**Finding the thickness of a film with (100) faces at which GeO2 (rutile) reaches the wanted minimum direct gap**

Using PBEsol+D3(BJ) in GPAW 26.7.0, we search for the thickness of a film with (100) faces at which the minimum direct gap of GeO2 (rutile) equals 1.704 eV within 0.040 eV. Structures come from an earlier relaxation with PBE. The available settings are limited to 4.5, 6.7, 9 and 11.2 Å.

Run 1 at 6.7 Å gives 2.148 eV. Too high. One point gives no direction, so the second run is at 9 Å, giving 1.895 eV.

The change went the right way but not far enough. Moving on to 11.2 Å gives 1.725 eV. This is within tolerance of the target, so the search ends.

The table lists every run above in the order it was made.

<table>
<tr><th>thickness (Å)</th><th>minimum direct gap (eV)</th></tr>
<tr><td>6.7</td><td>2.148</td></tr>
<tr><td>9</td><td>1.895</td></tr>
<tr><td>11.2</td><td>1.725</td></tr>
</table>